This section determines the strain along [11-20] under uniaxial stress at which the mean nearest-neighbour distance of RbAlSiO4 (P6_3) equals 1.8646 Å to within 0.0005 Å, using PBE calculations in CP2K. The available runs are restricted to -3, -1.5, 0, +1.5 and +3 %, and no intermediate settings can be computed.

A first calculation at -1.5 % gives 1.8581 Å. The current value is too low. It is known that stretching a crystal usually moves its atoms apart. The search therefore moves to +1.5 %, which yields 1.8633 Å. The value moved towards the target but not far enough. Continuing in the same direction, the run at +3 % gives 1.8647 Å. This value meets the target of 1.8646 Å within the tolerance, and no further run is needed. From interpolation between the calculated points, a value of exactly 1.8646 Å corresponds to about +2.89 %.